The aim is to find the pressure at which Ba2MgWO6 (Fm-3m) attains a minimum optical phonon frequency of 134.63 cm⁻¹ (tolerance 0.80 cm⁻¹). Calculations with PBEsol in Quantum ESPRESSO are used to answer this. The runs were restricted to 0, 2.5, 5 and 10 GPa, and no other settings can be evaluated.

At 0 GPa, the initial calculation yields 118.60 cm⁻¹. An extreme setting was used for the first run, and the resulting value fell short of the target. The remaining settings all lie on one side of it. Of these, 5 GPa came next and gave 127.54 cm⁻¹. A straight line through the last two runs reaches the target at about 9.0 GPa. The nearest available setting, 10 GPa, gives 135.06 cm⁻¹. The value is sufficiently close to the target of 134.63 cm⁻¹, and the search is complete after three runs.

The complete record of runs, in the order in which they were made, is as follows.

| pressure (GPa) | min. optical phonon at Γ (cm⁻¹) |
|---|---|
| 0 | 118.60 |
| 5 | 127.54 |
| 10 | 135.06 |